Which of 13 crystals of space group P4/mmm has a formation energy of -1.4730 eV/atom? A deviation of up to 0.1000 eV/atom is accepted. The formation energy is computed with PBEsol in VASP, for one crystal after another. Each candidate has a mean nearest-neighbour distance from earlier calculations. These values are collected in the following table.

```
candidate   mean nearest-neighbour distance (Å)
La6ZnPbC2                                2.7747
TaNb2Mo3                                 2.7652
Sr2CoAg                                  3.1585
InCu2Ag                                  2.7222
Ca3Ti2SnO9                               2.0865
K3TaNb2O9                                2.1574
Ga2CoRu                                  2.5122
K2TaBiO6                                 2.1794
La2ZrPbO6                                2.2578
InCu                                     2.8114
CdSnS2                                   2.7783
MnCo2Ni2W5                               2.5729
NiRuGe2                                  2.5532
```

Earlier results cover crystals of space group P4/mmm. They show that a larger mean nearest-neighbour distance mostly comes with a higher formation energy. The workflow uses this to pick candidates.

1. The search starts with K3TaNb2O9. The result is -2.6810 eV/atom.
2. This result is too low. The next candidate therefore has a larger mean nearest-neighbour distance. It is Ga2CoRu, with a mean nearest-neighbour distance of 2.5122 Å. Its result is -0.3209 eV/atom.
3. A linear estimate from the last two results points to a mean nearest-neighbour distance of about 2.3390 Å. The closest remaining candidate is La2ZrPbO6, with 2.2578 Å. Its result is -2.4178 eV/atom.

The search ends without a match. The results so far and the search rule place the wanted mean nearest-neighbour distance between 2.2578 Å and 2.5122 Å. None of the untried candidates has a value in that range. The closest result was for La2ZrPbO6, with -2.4178 eV/atom.